I ask which of 14 crystals that contain chlorine has a bulk modulus of 92 GPa, within 3 GPa, and calculate the bulk modulus one candidate at a time with PET-OMat-S in UPET.

From earlier calculations, I have the following values of volume per atom for the candidates.

```
candidate,volume per atom (Å³)
Cu2NCl (C2),14.84
NaLi3Cl4 (Pm-3m),18.80
Cu3Ag2BrCl4 (R3m),22.84
CaSnPbCl6 (P312),30.96
CsNiCl3 (P6_3/mmc),27.74
Cs2Rb2PCl (R-3m),48.70
Au4N3Cl3 (C2),19.86
NaCl (rock salt),23.09
Mn2In2N3Cl3 (P-6m2),16.84
VMoCl2F6 (Fm-3m),14.20
Cd2AsCl (P3m1),31.23
BaHfCCl (R3m),21.04
Cd2PCl (P3m1),29.48
V4HCl (P-1),12.32
```

In earlier results for crystals that contain chlorine, candidates with a larger volume per atom mostly showed a lower bulk modulus. I choose the next candidate accordingly. For the first candidate, BaHfCCl, the calculation gives 67 GPa. Since the value is too low, the next candidate should have a smaller volume per atom. I take VMoCl2F6 (14.20 Å³), which yields 91 GPa. The value agrees with 92 GPa within the tolerance, so this crystal is the answer to the search.